A crystal with a set minimum direct gap, sought among films that contain silicon

A search is made among 8 films that contain silicon for a minimum direct gap of 3.541 eV, within 0.100 eV. One candidate at a time is calculated, with r2SCAN in VASP.

Values of mean nearest-neighbour distance from earlier calculations are given for each candidate in the table below.

```
candidate       crystal structure                              film  mean nearest-neighbour distance (Å)
Si2GeSnC2(100)              I-4m2                             3.5 Å                                1.954
ZnSiP2(110)                 I-42d                             5.7 Å                                2.225
SiGe2C(11-20)                P3m1                             3.5 Å                                1.970
Si3Br(111)                      –  9 Å, H-capped, Br at the surface                                2.289
HfSiC2(11-20)                P3m1                             8.4 Å                                1.909
SiGeO4(001)                  P2_1                            21.1 Å                                1.646
Si2N2O(110)                Cmc2_1                             9.4 Å                                1.647
ZnSiO3(11-20)                 R3m                            11.0 Å                                1.748
```

The choice was guided by earlier results for films that contain silicon: where the mean nearest-neighbour distance is larger, the minimum direct gap is mostly smaller.

A first calculation, for ZnSiP2(110), gives 0.484 eV.

The result is too low, so a crystal with a smaller mean nearest-neighbour distance is taken next: Si2N2O(110), with 1.647 Å. It gives 4.416 eV.

From a straight line through the two latest results, a mean nearest-neighbour distance of about 1.776 Å is expected to meet the target. ZnSiO3(11-20), with 1.748 Å, is nearest among the remaining ones. Result: 3.522 eV.

The crystal sought has been found.